Which of these 9 films with (11-20) faces that contain platinum has a surface energy of 0.25 J/m², within 0.04 J/m²? We calculate the surface energy with PBEsol in the unnamed code, one candidate at a time.

The table below lists the mean nearest-neighbour distance of each candidate, taken from earlier calculations.

| candidate | crystal structure | film | mean nearest-neighbour distance (Å) |
|---|---|---|---|
| Ni4PdPt2(11-20) | R3m | 6.6 Å | 2.4322 |
| MnFeNiPt(11-20) | R3m | 8.0 Å | 2.4474 |
| Ti2Pt2SiGe(11-20) | R3m | 10.4 Å | 2.4798 |
| Cu4Ag3Pt(11-20) | R3m | 5.4 Å | 2.5319 |
| K4PdPt(11-20) | R-3m | 8.0 Å | 3.1825 |
| Sc4GaPt3(11-20) | R-3m | 11.6 Å | 2.7226 |
| CoPt(11-20) | WC type | 6.7 Å | 2.4639 |
| SrPt2Si(11-20) | P6_222 | 4.1 Å | 2.4311 |
| AuPt(11-20) | WC type | 8.3 Å | 2.6616 |

Among films with (11-20) faces that contain platinum, a larger mean nearest-neighbour distance has mostly gone with a lower surface energy in earlier results. This tells us where to look first.

The search starts at Ni4PdPt2(11-20), and the surface energy we obtain is 2.23 J/m². Too high. We therefore choose Sc4GaPt3(11-20), with a larger mean nearest-neighbour distance of 2.7226 Å, and obtain 1.29 J/m². Since we are above the target, we move to a larger mean nearest-neighbour distance. The candidate is K4PdPt(11-20) (3.1825 Å), and it gives 0.25 J/m². That is within the tolerance, so this crystal is the one we wanted.